# Which biaxial strain in the (100) plane gives TaNb3C2N2 (C2/m) the density we want

Here's the question. At what biaxial strain in the (100) plane does the density of TaNb3C2N2 (C2/m) reach 9.23 g/cm³, within 0.02 g/cm³? We answer it with SevenNet-0 calculations in SevenNet 0.13.0. The choices are 0, +1.5, +3 and +4.5 %. Those are the only settings we can run.

Let's begin at 0 %. We get 9.46 g/cm³. The last value was too high. We know stretching a crystal usually lowers its density. That tells us the side to search. +1.5 % is next, and it gives 9.35 g/cm³. Put a straight line through those two points. The target sits at roughly +3.1 %. We run +3 %, the nearest setting, and get 9.24 g/cm³. That is close enough to 9.23 g/cm³. The search is done after three runs.